The question was which of 9 crystals of the CdI2 type has a maximum zone-centre phonon frequency without LO shift of 479 cm⁻¹, within 20 cm⁻¹. I calculated the maximum zone-centre phonon frequency without LO shift one candidate at a time with PBE+D3(BJ) in Quantum ESPRESSO 7.5.

Earlier calculations already give the mean nearest-neighbour distance of every candidate, listed below.

\begin{tabular}{lr}
\hline
candidate & mean nearest-neighbour distance (Å) \\
\hline
BeCl2 & 2.248 \\
SiS2 & 2.304 \\
BaI2 & 3.439 \\
SnS2 & 2.584 \\
MgBr2 & 2.673 \\
SnO2 & 2.119 \\
MgF2 & 2.020 \\
PbI2 & 3.237 \\
MgI2 & 2.912 \\
\hline
\end{tabular}

The guide here was a trend from earlier results for crystals of the CdI2 type, in which a larger mean nearest-neighbour distance mostly comes with a lower maximum zone-centre phonon frequency without LO shift.

First up was SnS2, with a result of 331 cm⁻¹.

Since the result was too low, I moved to a crystal with a smaller mean nearest-neighbour distance, SnO2 (2.119 Å), and got 489 cm⁻¹.

That puts it within the tolerance, so I stopped the search with this crystal.